We look for the share of S replaced by Te that brings the volume per atom of Cu2SeS (P3m1) to 20.7 Å³. A deviation of 0.3 Å³ is allowed. The method is PBEsol, in VASP. The choice of setting is limited to 0, 33.3, 66.7 and 100 %.

Start at 33.3 %. The result is 18.8 Å³.

Too low. One point cannot show the direction. We try 66.7 % and get 20.1 Å³.

This moved toward the target, but not far enough. The next run is at 100 %. It gives 21.4 Å³.

The results for 66.7 % and 100 % bracket 20.7 Å³. Both miss the tolerance. We report 66.7 % as the closest, with 20.1 Å³. A straight line through the two results gives about 82 % for the target.